Target: a strain normal to the plane of -1.13 % for TaW6 (I4/mmm), within 0.10 %. Calculations with PET-MAD-S 1.6 in UPET search over biaxial strain in the (001) plane. The search is limited to runs at -1.5, -0.75, +0.75 and +1.5 %.

Starting at -1.5 % gives 1.19 %. So far the result is too high, and a crystal that is stretched in a plane usually gets thinner across it. The search therefore moves to -0.75 %: 0.60 %. A straight line through the last two runs reaches the target at about +1.45 %. The nearest available setting, +1.5 %, gives -1.20 %. This is within tolerance of the target, -1.13 %, and the search ends after three runs.